This experiment determines, with LDA in VASP, the biaxial strain in the (001) plane at which Ga2Cu (P4/mmm) has a maximum zone-centre phonon frequency without LO shift within 0.50 cm⁻¹ of 249.14 cm⁻¹. Only the settings 0, +1.5, +3 and +4.5 % are available for the calculations.

Starting at 0 %, the calculation yields 251.73 cm⁻¹. The first run used an end setting of the range and its result was too high, so only settings on one side remain. The next is +3 %, which gives 245.84 cm⁻¹. A straight line through the last two runs reaches the target at about +1.3 %. The nearest available setting is +1.5 %, which gives 248.86 cm⁻¹. The value is within the tolerance, which ends the search after three runs.